# Crystals of space group P6_3/mmc with a target density of states near the Fermi level: a computational search

A crystal with a density of states near the Fermi level of 0.696 states/eV per atom within 0.020 states/eV per atom is sought among 9 crystals of space group P6_3/mmc. The calculations, performed one candidate at a time, employ LDA in GPAW 26.7.0. The geometries used here were obtained from an earlier relaxation with rev-vdW-DF2.

Known values of mean atomic mass for the candidates are given below.

| candidate | mean atomic mass (u) |
|---|---|
| GeSe2 | 76.9 |
| Mn2SbP2 | 58.7 |
| Cr2SbP2 | 57.5 |
| GaTe | 98.7 |
| W2SbP2 | 110.3 |
| ReTe2 | 147.1 |
| Mn2BiP2 | 76.2 |
| VS2 | 38.4 |
| Ni2SbTe2 | 98.9 |

As earlier results for crystals of space group P6_3/mmc show, candidates whose mean atomic mass is higher usually have a density of states near the Fermi level that is lower. The search is steered by this trend. The search starts with GaTe, which gives 0.018 states/eV per atom. The result being too low, the search proceeds to VS2, whose mean atomic mass of 38.4 u is lower. It returns 1.030 states/eV per atom. A linear estimate places the target at a mean atomic mass of about 58.3 u. Among the candidates still available, Mn2SbP2 (58.7 u) lies nearest and returns 0.698 states/eV per atom. This crystal is therefore the one sought, and the search ends after three runs.